Out of 15 crystals of the CsCl type, I wanted one whose shear modulus came to 74 GPa within 2 GPa. I ran SevenNet-0 calculations in SevenNet, one candidate after another. The volume per atom of each candidate was already known from earlier calculations:

| candidate | volume per atom (Å³) |
|---|---|
| BaZn | 34.9 |
| TiRu | 14.7 |
| GdAg | 25.0 |
| ScCu | 17.2 |
| TiMo | 15.8 |
| ZnCu | 13.0 |
| AlNi | 12.0 |
| ZrRu | 17.7 |
| InPd | 18.1 |
| AlCo | 11.6 |
| ScCd | 22.3 |
| LaIn | 31.0 |
| CaPd | 22.1 |
| TaMo | 16.9 |
| YZn | 23.0 |

Among crystals of the CsCl type, earlier results showed volume per atom and shear modulus mostly moving in opposite directions: a larger volume per atom usually meant a lower shear modulus. This guided the choice. I started with YZn, which gave 20 GPa. The result fell short, so the next pick was AlCo, which has a smaller volume per atom (11.6 Å³). That gave 75 GPa. With this crystal inside the tolerance, the search was complete after two runs.